Among 9 films that contain iodine, which one has a minimum direct gap of 4.3 eV, within 0.2 eV? We calculate the minimum direct gap one candidate at a time with r2SCAN in VASP 6.6.1. Here is the mean nearest-neighbour distance for each candidate, taken from earlier calculations:

<table>
<tr><th>candidate</th><th>crystal structure</th><th>film</th><th>mean nearest-neighbour distance (Å)</th></tr>
<tr><td>Rb2PtI6(111)</td><td>Fm-3m</td><td>19.3 Å</td><td>2.968</td></tr>
<tr><td>AuTeI(001)</td><td>P2_1/c</td><td>10.7 Å</td><td>2.639</td></tr>
<tr><td>Cs2IBr(110)</td><td>P4/mmm</td><td>9.3 Å</td><td>3.770</td></tr>
<tr><td>RbKIBr(110)</td><td>P4/mmm</td><td>10.4 Å</td><td>3.463</td></tr>
<tr><td>TlI(110)</td><td>CsCl type</td><td>11.9 Å</td><td>3.525</td></tr>
<tr><td>CaI2(001)</td><td>Pnnm</td><td>9.1 Å</td><td>3.040</td></tr>
<tr><td>CsTlICl(110)</td><td>P4mm</td><td>3.4 Å</td><td>3.152</td></tr>
<tr><td>Cs2PtI6(111)</td><td>Fm-3m</td><td>19.5 Å</td><td>2.999</td></tr>
<tr><td>CsBaI3(010)</td><td>Pnma</td><td>5.2 Å</td><td>3.446</td></tr>
</table>

So, going by earlier results for films that contain iodine, a larger mean nearest-neighbour distance mostly means a larger minimum direct gap, and that is how the candidate is chosen.

The first candidate is Rb2PtI6(111), with a minimum direct gap of 0.8 eV. The value is too low. The next choice is therefore Cs2IBr(110), which has a larger mean nearest-neighbour distance of 3.770 Å, and its result is 4.3 eV. So the search stops here, since this crystal is the one we were after, found after two runs.